The question is at which share of Mo replaced by Sn the density of WMoS4 (P-6m2) reaches 6.145 g/cm³, within 0.020 g/cm³. I answered it with PBE+D3(BJ) calculations in the unnamed plane-wave code. Calculations can only be done at 0, 25, 50, 75 and 100 %.

The first run, at 25 %, gives 6.371 g/cm³. That is too high, and one run does not show which way to go, so the second run is at 75 %. It gives 6.142 g/cm³. The search ends at 75 %, where the value of 6.142 g/cm³ meets the target. It needed two runs.